Using UPET and PET-OMAD-S, the maximum zone-centre phonon frequency without LO shift of 10 crystals that contain vanadium is calculated one candidate at a time until a value of 450.60 cm⁻¹ within 10.00 cm⁻¹ is found.

The table below lists the mean nearest-neighbour distance of each candidate, taken from earlier calculations.

| candidate | structure | mean nearest-neighbour distance (Å) |
|---|---|---|
| Ti3VSi2Ge2 | Pm | 2.487 |
| Ta3VC2N2 | P3m1 | 2.182 |
| Nb4V2C3 | P-3m1 | 2.115 |
| NbVSi | P3m1 | 2.453 |
| Rb3VO8 | I-42m | 1.823 |
| V2Sn | I4/mmm | 2.631 |
| Zr2VN3 | P-3m1 | 2.177 |
| Ti2VMoN2 | Imm2 | 1.984 |
| TiTa2VC4 | P2/m | 2.148 |
| VWN2 | Pmm2 | 2.105 |

A trend is known from earlier results for crystals that contain vanadium: a larger mean nearest-neighbour distance mostly goes with a lower maximum zone-centre phonon frequency without LO shift. It is applied here to guide the choice.

The first candidate is Ta3VC2N2, with a calculated maximum zone-centre phonon frequency without LO shift of 674.86 cm⁻¹. A larger mean nearest-neighbour distance is sought because the last value is too high. The candidate Ti3VSi2Ge2 (2.487 Å) is taken and gives 454.19 cm⁻¹. The target of 450.60 cm⁻¹ is met, so this is the crystal that was looked for.